This page tracks a search: what thickness of a film with (10-10) faces brings the mean nearest-neighbour distance of AlN (P6_3/mmc) to 1.887 Å, to within 0.001 Å? The calculations use MACE-MPA-0 in MACE. We can run the calculations only at 5.7, 8.6, 11.5 and 14.3 Å.

We begin with 8.6 Å, which gives 1.881 Å. This is too low, and one run does not show which way to go, so we try 5.7 Å next. It gives 1.869 Å.

The last step moves the result in the wrong direction. We turn back to 14.3 Å and get 1.890 Å. The target lies between the results at 8.6 Å and 14.3 Å, so we try 11.5 Å, which lies between them. It gives 1.887 Å. This lies within the tolerance, so the search stops here after four runs.

Here are all of these runs in one table, in the order we ran them.

```
thickness (Å)  mean nearest-neighbour distance (Å)
8.6                                          1.881
5.7                                          1.869
14.3                                         1.890
11.5                                         1.887
```